**Finding the right pressure for the transverse speed of sound of NiSi2 (fluorite)**

Our aim was to tune the pressure until the transverse speed of sound of NiSi2 (fluorite) came within 0.006 km/s of 3.315 km/s. All runs were done in Quantum ESPRESSO with PBEsol. Only the settings 0, 4, 8, 12 and 16 GPa were possible for the runs.

The first run, at 0 GPa, gives 3.262 km/s. The value from the first run, at the extreme setting, was too low. With only one direction left to go, we moved on to 4 GPa. This run gave 3.298 km/s. The last step went the right way but not far enough, so we went on to 8 GPa. It gives 3.329 km/s. So the search ends without a match. The results for the neighbouring settings 4 GPa and 8 GPa bracket 3.315 km/s, but both are outside the tolerance. We report 8 GPa, which is closest with 3.329 km/s. A straight-line estimate between the two gives about 6.2 GPa.